### A target mean nearest-neighbour distance among crystals that contain tin

Here are 13 crystals that contain tin. We want one whose mean nearest-neighbour distance comes to 1.96 Å, within 0.05 Å. Candidates are calculated one after another with PBEsol in VASP 6.6.1.

Each candidate comes with a known mean atomic mass:

| candidate | mean atomic mass (u) |
|---|---|
| Zn2CdGeSn2O8 (C2/m) | 49 |
| CaMgSn2O6 (R3) | 40 |
| In2Ni3Sn2 (C2/m) | 92 |
| CsRbSnI6 (P4/nmm) | 122 |
| SiGe4SnN8 (C2/m) | 39 |
| HfSiGeSnO8 (Pmmm) | 44 |
| In4Au3Sn2 (P3m1) | 143 |
| ZnSn4O5 (R-3m) | 62 |
| Zr6GeSnC6 (R3m) | 58 |
| SnPb (CsCl type) | 163 |
| BaSr2Sn3O9 (P4/mmm) | 54 |
| GeSnTeS3 (P1) | 69 |
| SnS (WC type) | 75 |

Earlier results for crystals that contain tin show a pattern. Those with a higher mean atomic mass mostly have a larger mean nearest-neighbour distance. That helps steer the search.

Starting with In4Au3Sn2, we get 2.84 Å. This is above the target. A candidate with a lower mean atomic mass should help, and ZnSn4O5 has one, at 62 u. Its result is 2.41 Å. The result is too high. The next pick is SiGe4SnN8, with a lower mean atomic mass of 39 u. It returns 1.93 Å. That result is close enough to the target of 1.96 Å. The search ends with this crystal.